For Zr2Hf2SeS7 (Cm), which pressure gives a volume per atom of 22.0 Å³ within 0.2 Å³? Calculations with PBEsol in Quantum ESPRESSO 7.5 decide. Given: calculations can be carried out at 0, 2, 4 and 8 GPa and at no intermediate or further setting.

At 0 GPa, the first run gives 22.8 Å³. The value is too high. Given that pressure lowers the volume per atom, the appropriate next setting is 2 GPa. The run with 2 GPa gives 21.9 Å³. That meets the target of 22.0 Å³ within the tolerance, so no further run is needed.